## Which of the crystals of three elements has the wanted effective hole mass?

Using SCAN in VASP 6.6.1, we search 11 crystals of three elements for one with an effective hole mass of 0.48 mₑ, allowing a deviation of 0.06 mₑ. Candidates are calculated one at a time. Before these calculations, the structures had been relaxed with another method, r2SCAN. Earlier calculations give the minimum direct gap for every candidate, as shown in the following table.

| candidate | structure | minimum direct gap (eV) |
|---|---|---|
| GeSnO4 | P2_1/c | 1.702 |
| Ag2PtCl6 | Fm-3m | 1.731 |
| Mg2SeS | Cm | 3.566 |
| Sc2Si2O7 | C2/m | 5.122 |
| Si5SnN8 | Pm | 3.637 |
| YSbO4 | I4_1/amd | 3.048 |
| AlBP2 | P3m1 | 1.283 |
| Al5B2As7 | R3m | 0.683 |
| Mg5HgTe6 | Cm | 1.880 |
| LiInSe2 | I-42d | 2.049 |
| KSbS2 | C2/c | 1.831 |

Among crystals of three elements, earlier results suggest that the effective hole mass is mostly larger when the minimum direct gap is larger. The search makes use of this trend.

The search starts with Mg5HgTe6, which gives 0.38 mₑ. The value lies below the target. We therefore choose a crystal with a larger minimum direct gap, namely LiInSe2 (2.049 eV), which gives 0.48 mₑ. LiInSe2 gives 0.48 mₑ, close enough to 0.48 mₑ, and the search is complete.